Goal: find among 9 crystals that contain nitrogen a crystal whose density is 10.516 g/cm³, within 0.300 g/cm³. Each candidate was calculated separately with r2SCAN in VASP. Each candidate's mean atomic mass was available before the search:

| candidate | structure | mean atomic mass (u) |
|---|---|---|
| In3AsPN | P3m1 | 77 |
| Zr4Ta2CN5 | P3m1 | 67 |
| YScIn2N4 | Pm | 52 |
| ZrHf2NbN4 | P4/mmm | 75 |
| WMoN | I-4m2 | 98 |
| Ti3Al2N5 | C2/m | 27 |
| TaNb2N3 | P-3m1 | 68 |
| Ba3Si6N2O12 | P-3 | 35 |
| CaSiN2 | I-42d | 24 |

For crystals that contain nitrogen, earlier results indicated that the density is mostly higher where the mean atomic mass is higher. The choice was guided by this.

The first candidate was Zr4Ta2CN5, and its density came out as 9.223 g/cm³. Too low. The next candidate, ZrHf2NbN4, had a higher mean atomic mass of 75 u and came out at 10.813 g/cm³. The result was within the tolerance, and the search ended with this crystal.